This section searches for the strain along [1-100] under uniaxial stress that gives SnC (P6_3mc) a transverse strain of 0.36 %, with a tolerance of 0.06 %. All runs use PBEsol, as implemented in VASP. The available settings are limited to -3, -1.5, +1.5 and +3 %.

At -3 %, the first run yields 0.68 %. It is known that a crystal that is stretched in one direction usually shrinks across it. With the value so far too high, the search moves to -1.5 %, which yields 0.33 %. The target value 0.36 % is reached within the tolerance, which ends the search. By interpolation, the setting for exactly 0.36 % is about -1.63 %.